**Search among crystals with the zinc-blende structure for a given lattice thermal conductivity at 300 K**

We screen 10 crystals with the zinc-blende structure for a lattice thermal conductivity at 300 K of 804.81 W/(m K), within 10.00 W/(m K), calculating one candidate after another with PET-OMat-S+D3(BJ) in UPET 0.3.1. Earlier calculations give the transverse speed of sound of each candidate, listed below.

```
candidate  transverse speed of sound (km/s)
AlSb                                    2.6
GaAs                                    2.7
AlP                                     4.5
InP                                     2.5
GaP                                     3.5
AlN                                     6.2
CdSe                                    1.6
HgS                                     1.5
BN                                     10.2
AlAs                                    3.3
```

Earlier results for crystals with the zinc-blende structure show that those with a higher transverse speed of sound mostly have a higher lattice thermal conductivity at 300 K, which guides the choice. AlP comes first and gives 95.70 W/(m K). Too low, so we move to a higher transverse speed of sound: BN, with 10.2 km/s, gives 800.06 W/(m K). The result is within tolerance, and the search ends with this crystal after two runs.